The question is this. At which pressure does the density of LaZn2 (Imma) reach 7.354 g/cm³, within 0.040 g/cm³? Calculations with r2SCAN in VASP will answer it. Calculations are available only at the following settings: 0, 2, 4 and 6 GPa.

The first run, at 0 GPa, gives 6.773 g/cm³.
So far the result is too low. It is known that pressure raises the density. The search therefore moves to 2 GPa. The value there is 7.049 g/cm³.
A straight line through the two latest results suggests about 4.2 GPa. Since 4 GPa is the nearest setting, we run there. It gives 7.328 g/cm³.
The target of 7.354 g/cm³ is thus met. The search required three runs.